### Dependence of the mean nearest-neighbour distance of LaNiBN (P4/nmm) on biaxial strain in the (110) plane

Calculations with r2SCAN in the unnamed plane-wave code locate the biaxial strain in the (110) plane that brings the mean nearest-neighbour distance of LaNiBN (P4/nmm) to 1.912 Å, within 0.001 Å. The runs are restricted to 0, +0.8, +1.6 and +2.4 %.

A first calculation at 0 % yields 1.895 Å. With the current value too low, the search moves to +0.8 %, because stretching a crystal usually moves its atoms apart. This setting gives 1.903 Å. By a straight line through the two latest runs, the target lies at about +1.70 %, so +1.6 % is next, giving 1.912 Å. As this lies within the tolerance, no further runs are needed. The search took three runs.